We search 12 films with (110) faces for an electron affinity of 1.26 eV, allowing 0.10 eV. The candidates are calculated one after another with HSE06@PBE, using GPAW 26.7.0. All crystal structures had first been relaxed with PBEsol, and the calculations start from these. We begin from earlier calculations, which give the following band gap for the candidates.

| candidate | crystal structure | film | band gap (eV) |
|---|---|---|---|
| MgS(110) | rock salt | 7.3 Å | 2.8 |
| HfSiO4(110) | F-43m | 11.6 Å | 2.6 |
| NaLiAl2Se4(110) | C222_1 | 13.2 Å | 3.4 |
| ZrSiSeO3(110) | – | 9 Å, Se at the surface | 2.4 |
| BN(110) | zinc blende | 7.7 Å | 3.9 |
| CsCl(110) | CsCl type | 17.3 Å | 5.7 |
| Li2S(110) | antifluorite | 16.0 Å | 4.4 |
| Cs2RbI3(110) | I4/mmm | 15.1 Å | 4.8 |
| TaBiO4(110) | I4_1/amd | 10.5 Å | 4.5 |
| Be3Te2Se(110) | – | 12 Å, Se at the surface | 2.4 |
| SnS2(110) | I-42d | 6.1 Å | 2.0 |
| CdSe(110) | zinc blende | 12.9 Å | 1.9 |

Earlier results for films with (110) faces show that those with a larger band gap mostly have a smaller electron affinity. This guides the choice.

For the first candidate, HfSiO4(110), the calculation gives 4.18 eV. The result is above the target. We therefore turn to a crystal with a larger band gap, namely Cs2RbI3(110) (4.8 eV), and obtain 1.31 eV. No further crystals need to be checked, since this one is within the tolerance of the target.